**Selecting among sheets that contain tin by ionisation energy**

Which of 9 sheets that contain tin reaches an ionisation energy of 6.18 eV, within 0.03 eV? Candidates are calculated one after another with LAK in VASP. Structural relaxation was done separately, with PBE+D3(BJ), before these runs. The table lists the band gap of every candidate, taken from earlier calculations.

\begin{tabular}{lrr}
\hline
candidate & form & band gap (eV) \\
\hline
SnSe2 & 3 layers & 1.24 \\
Hf2SnSe3S3 & 2 layers & 0.91 \\
GeSn2Se6 & 2 layers & 0.88 \\
SnS2 & 4 layers & 2.08 \\
ZrSn3Se8 & 2 layers & 0.76 \\
ZrSn3S8 & 2 layers & 1.37 \\
TiSn4S10 & 2 layers & 1.21 \\
ZrSnN2Cl2 & 2 layers & 1.93 \\
SnSeS & 3 layers & 1.36 \\
\hline
\end{tabular}

Earlier results for sheets that contain tin mostly pair a larger band gap with a higher ionisation energy. The next candidate is chosen on that basis.

Candidate one, SnS2, yields 7.08 eV.

To bring the value down, TiSn4S10 (band gap 1.21 eV, so smaller) is tried: 6.96 eV.

The result is above target. Next is GeSn2Se6, with a smaller band gap of 0.88 eV, giving 6.16 eV.

With this result inside the tolerance, this crystal is the answer. The search ends.